Which of these 11 crystals of space group C2 has a band gap of 4.706 eV, within 0.200 eV? We calculate the band gap one candidate at a time with HSE06@PBE in GPAW. Structure relaxation was done first, with PBE, and the values here build on those structures.

For all candidates the mean atomic mass is known in advance:

```
candidate,mean atomic mass (u)
Si2SnS6,41
Ge2SnO6,40
HfSi2O6,37
Li4ZrHfO6,33
Si2SnO6,30
SiGe2SnO8,35
Al2Ga2Sb3As,79
GaAlAs2,62
Al5Sb2AsP2,52
Ge6Te3Se2S,84
Si2SnSe6,72
```

For crystals of space group C2, earlier results point to a pattern: when the mean atomic mass is higher, the band gap is mostly smaller. We choose candidates with that in mind.

For GaAlAs2, the first candidate, the band gap is 1.592 eV.

That is too low, so the next pick has a lower mean atomic mass: Li4ZrHfO6, at 33 u. It gives 6.030 eV.

From the last two results, a straight line gives a mean atomic mass of about 42 u. Closest among the rest is Si2SnS6 at 41 u, which gives 2.407 eV.

Since that is too low, we choose SiGe2SnO8, with a lower mean atomic mass of 35 u, and obtain 4.619 eV.

That matches the target 4.706 eV within the tolerance, so this is the crystal we wanted.